## Tuning the density of KNaNiF4 (I4mm) by biaxial strain in the (110) plane

Objective: find the biaxial strain in the (110) plane at which the density of KNaNiF4 (I4mm) reaches 3.267 g/cm³ within 0.008 g/cm³. Each run is a PET-OMat-S+D3(BJ) calculation in UPET 0.3.1. Runs are available only at the following settings: -2, -1, 0, +1 and +2 %.

Starting at 0 %, the result is 3.305 g/cm³. The current result is too high. It is known that stretching a crystal usually lowers its density. Accordingly, +2 % is chosen next. Result: 3.229 g/cm³. A straight line through the two most recent results crosses the target at approximately +1.0 %. Calculated at +1 %: 3.267 g/cm³. This meets the target within the tolerance, which concludes the search.

The following table lists the runs above in the order in which they were made.

<table>
<tr><th>strain (%)</th><th>density (g/cm³)</th></tr>
<tr><td>0</td><td>3.305</td></tr>
<tr><td>2</td><td>3.229</td></tr>
<tr><td>1</td><td>3.267</td></tr>
</table>